# Exercise: adjusting the pressure to set the volume per atom of MgTe (wurtzite)

Using the unnamed code with PBE, we search for the pressure at which the volume per atom of MgTe (wurtzite) equals 31.9 Å³ within 0.2 Å³. Calculations are possible at 0, 1.5, 3 and 6 GPa, but not at any setting in between.

The first run, at 0 GPa, gives 34.5 Å³. Our value is too high. It is known that pressure lowers the volume per atom, so the search continues with 1.5 GPa. This gives 33.1 Å³. A straight line through the last two runs reaches the target at about 2.8 GPa. The nearest available setting is 3 GPa, which gives 32.0 Å³. This result is close enough to the target, so no further runs are needed.